# Selecting a crystal from crystals that contain zirconium by its volume per atom

Using MACE-MPA-0+D3(BJ) in MACE, I calculate the volume per atom of 12 crystals that contain zirconium one at a time until one reaches 13.1 Å³ within 0.4 Å³. The table below lists the mean atomic mass of each candidate, which is already known.

| candidate | mean atomic mass (u) |
|---|---|
| Ca2ZrPbO6 (P4/mmm) | 47.46 |
| ZrS2 (P2_1/c) | 51.78 |
| Zr2TiSnO8 (I-42m) | 39.75 |
| SrZrHfPbO6 (I-4) | 66.05 |
| ZrHf2TiO8 (C222) | 52.01 |
| ZrHfN2Cl2 (R3m) | 61.44 |
| ZrHf2SnS8 (I-42m) | 68.62 |
| ZrMnIrGe (F-43m) | 102.75 |
| Zr2HfTiS8 (C222) | 55.44 |
| ZrHfBr2Cl6 (P1) | 64.22 |
| Zr3GeO8 (I-42m) | 39.52 |
| ZrPtSn (half-Heusler) | 135.00 |

The choice follows what earlier results show for crystals that contain zirconium, namely that the volume per atom tends to rise with the mean atomic mass.

For ZrHf2SnS8, the first candidate, the volume per atom comes out as 20.2 Å³. That is too high, so I take a crystal with a lower mean atomic mass next: Zr3GeO8, whose mean atomic mass is 39.52 u. It gives 11.2 Å³. Linear estimate from the last two runs: a mean atomic mass of about 45.66 u. Of those left, Ca2ZrPbO6 (47.46 u) is nearest and gives 14.6 Å³. The straight line through the last two results crosses the target at a mean atomic mass near 43.96 u. The nearest candidate still open is Zr2TiSnO8, with 39.75 u, and its result is 11.2 Å³. After four runs, I stopped the search at this point. The results so far and the rule guiding the search place the wanted crystal at a mean atomic mass between 39.75 u and 47.46 u, yet none of the candidates I have not tried falls in that interval. The closest result was that of Ca2ZrPbO6, at 14.6 Å³.